This workflow searches for the biaxial strain in the (001) plane that brings the density of TiSi2O6 (C2) to 2.360 g/cm³ (tolerance 0.005 g/cm³). Each run is a PBE calculation in VASP. Calculations can be carried out only at -1.5, -0.75, 0, +0.75 and +1.5 %, so any answer is restricted to these settings.

The search begins with a run at 0 %. The result is 2.400 g/cm³.
At this point the result is too high. It is known that stretching a crystal usually lowers its density, so the search moves to +1.5 %, obtaining 2.343 g/cm³.
Drawing a straight line through the two most recent points suggests about +1.05 %. The closest setting that can be used is +0.75 %, yielding 2.370 g/cm³.
The search ends without a match. Settings +0.75 % and +1.5 % are adjacent and bracket 2.360 g/cm³, yet both results fall outside the tolerance. Of the two, +0.75 % comes closest with 2.370 g/cm³, and linear interpolation places the target at roughly +1.03 %.